Which of 11 crystals of space group I-4m2 has an elastic constant C11 of 281.81 GPa, within 20.00 GPa? We calculate the elastic constant C11 with PBEsol in the unnamed code, one candidate at a time. From earlier calculations, the volume per atom of each candidate is known:

| candidate | volume per atom (Å³) |
|---|---|
| TiAl2Ag | 15.96 |
| Ga2InN3 | 12.64 |
| TiMoN | 11.70 |
| Be4CdTe5 | 24.17 |
| Mg2Cd3Te5 | 33.84 |
| AlCuRu2 | 13.00 |
| CoCuRhMo | 12.50 |
| LaTaGe2O8 | 12.61 |
| Mg2Cd3Se5 | 27.31 |
| ZrHf2TaN4 | 11.24 |
| Mg2Cd3S5 | 23.81 |

Earlier results for crystals of space group I-4m2 show that a larger volume per atom mostly goes with a lower elastic constant C11. This guides the choice.

1. For Mg2Cd3S5, the first candidate, the elastic constant C11 is 90.29 GPa.
2. Below the target. Next candidate: TiAl2Ag, with a smaller volume per atom of 15.96 Å³. Result: 169.95 GPa.
3. Too low. We move to a smaller volume per atom and pick ZrHf2TaN4, whose volume per atom is 11.24 Å³. This gives 665.88 GPa.
4. A straight line through the last two results puts the target at a volume per atom of about 14.90 Å³. Of the remaining candidates, AlCuRu2 comes nearest (13.00 Å³). It gives 286.09 GPa.

So this is the crystal we were looking for.